At which biaxial strain in the (0001) plane does the density of Mo6PbS8 (R-3) reach 6.266 g/cm³, within 0.030 g/cm³? We answer this with SevenNet-0 calculations in SevenNet. Only the settings -3, -1.5, 0, +1.5 and +3 % are available for runs.

The search begins at 0 %, with a result of 5.988 g/cm³. The value so far is too low. Since stretching a crystal usually lowers its density, the search moves to -3 %, which gives 6.260 g/cm³. That is within the tolerance, which ends the search after two runs.